Dependence of the volume per atom of AlCu (C2/m) on biaxial strain in the (001) plane

The question addressed here is at which biaxial strain in the (001) plane the volume per atom of AlCu (C2/m) comes to 13.55 Å³ within 0.01 Å³. Calculations with EAM in LAMMPS 22 Jul 2025 provide the answer. Runs can be carried out at 0, +0.75, +1.5 and +2.25 %, and at no other setting.

At 0 %, the initial run gives 13.44 Å³. Physical reasoning fixes the next step. The present value is too low, and stretching a crystal usually gives it more volume, so the search continues with +1.5 %, giving 13.55 Å³. The result therefore matches the target of 13.55 Å³ within the tolerance, and no further runs are needed.